Which of 13 crystals of two elements has a bulk modulus of 293.3 GPa, within 9.0 GPa? To answer this, the candidates are calculated one at a time with PET-MAD-S 1.6 in UPET. The following table collects known values. It lists the volume per atom of each candidate, as found in earlier calculations.

```
candidate         volume per atom (Å³)
RuBi2 (Pnnm)                     24.02
AlMo3 (P4/mmm)                   15.27
LaAs (rock salt)                 29.12
CdSe (rock salt)                 22.92
Ta3Nb (Fm-3m)                    18.18
Si3Ge (C2/m)                     20.76
MgTe (wurtzite)                  33.82
Li2S3 (Cmc2_1)                   18.95
SiO2 (rutile)                     7.79
Al5W (P6_322)                    15.07
PtRu7 (Fmm2)                     13.72
SrSi2 (P4_332)                   23.25
LaB6 (Pm-3m)                     10.38
```

Earlier work on crystals of two elements gives a rule. A larger volume per atom mostly means a lower bulk modulus. The search follows this rule.

The search begins with SrSi2, which gives 60.6 GPa. This falls short of the target. The next crystal, SiO2, has a smaller volume per atom of 7.79 Å³. Its result is 288.9 GPa. The value is close enough to 293.3 GPa. This crystal is therefore the answer.